This part of the work searches over biaxial strain in the (11-20) plane for Ag (hcp) until its in-plane stress matches 1.2 GPa to within 0.2 GPa, using EAM calculations in LAMMPS. We can carry out the calculations at -1.5, -0.75, +0.75 and +1.5 %, and at no other settings.

The first run, at -0.75 %, gives -1.1 GPa.

Our current value is too low, and more stretching needs more tensile stress. That tells us which side to search, so the next setting was +1.5 %, giving 2.2 GPa.

The linear estimate from the two most recent runs is about +0.82 %, so we went to the nearest available setting, +0.75 %. That gives 1.1 GPa.

This is close enough to the target of 1.2 GPa, and we stop after three runs.